To find the biaxial strain in the (001) plane at which the density of Ta3Nb4VN8 (Cm) comes to 10.351 g/cm³ within 0.040 g/cm³, we ran r2SCAN calculations in the unnamed plane-wave code. Runs were only possible at -2.4, -1.2, 0, +1.2 and +2.4 %.

The search began at 0 %. The result was 10.581 g/cm³.

Because stretching a crystal usually lowers its density and the last result was too high, the next setting followed directly: +1.2 %. Its run gave 10.378 g/cm³. This was close enough to 10.351 g/cm³, which ended the search after two runs.